Finding a crystal with a target density among crystals that contain mercury

We searched 11 crystals that contain mercury for one with a density of 6.2 g/cm³, to within 0.1 g/cm³. Candidates were calculated one after the other with revTPSS in VASP.

The table below lists the mean atomic mass of each candidate, which is already known.

```
candidate   structure  mean atomic mass (u)
Hg2SeS           P3m1                 128.1
HgPbTeSe         P3m1                 153.6
Ga5Hg           P-6m2                  91.5
HgCdTe2         P-4m2                 142.1
MgZn2Hg2S5       Imm2                  71.7
Hg3PbTe4        P-43m                 164.9
Zn2Hg2PbS5       Imm2                  89.9
MgHg3Te4        P-43m                 142.1
Cd3HgTe4        P-43m                 131.0
HgCdTe2         P-6m2                 142.1
Zn2CdHg2S5       Imm2                  80.5
```

Among crystals that contain mercury, a higher mean atomic mass mostly goes with a higher density, according to earlier results. This guides which candidate to try next.

The search begins with HgPbTeSe. Its density is 6.9 g/cm³. The value lies above the target. A crystal with a lower mean atomic mass is therefore next: Cd3HgTe4, whose mean atomic mass is 131.0 u. It gives 6.2 g/cm³. This crystal satisfies the target of 6.2 g/cm³, which ends the search.